Here the question is which of 12 crystals with the zinc-blende structure reaches a shear modulus of 52.0 GPa, give or take 4.0 GPa. The shear modulus is computed for one candidate at a time, with PET-MAD-S 1.6 in UPET. The following table collects the mean nearest-neighbour distance of the candidates, as obtained in earlier calculations.

| candidate | mean nearest-neighbour distance (Å) |
|---|---|
| InSb | 2.8322 |
| BN | 1.5610 |
| AgSe | 2.5548 |
| TiC | 2.0423 |
| BeS | 2.1084 |
| AlP | 2.3711 |
| CdO | 2.1929 |
| ZnS | 2.3342 |
| CuBr | 2.4455 |
| MgO | 1.9774 |
| BAs | 2.0718 |
| SnC | 2.1867 |

Among crystals with the zinc-blende structure, a larger mean nearest-neighbour distance has mostly gone with a lower shear modulus in earlier results. This guides which candidate to try next. We start with TiC, which gives 43.8 GPa. Since the result is below the target, the next candidate should have a smaller mean nearest-neighbour distance. We choose MgO (1.9774 Å), which gives 50.5 GPa. With this result inside the tolerance, the search stops here, after two runs.